This search determines the thickness of a film with (11-20) faces that brings the work function of ZrMoN2 (P-6m2) to 3.642 eV (tolerance 0.004 eV). Each run is a PBE calculation in CP2K. The structures had been relaxed with PBEsol before these calculations. Runs are available only at 4.5, 6, 7.5 and 8.9 Å.

Run 1 at 4.5 Å: 3.427 eV.

The starting run, at the edge of the range, returned a value below the target. This leaves settings on a single side. The run with 7.5 Å follows and yields 3.642 eV. The search is complete after two runs, since this value is within the tolerance.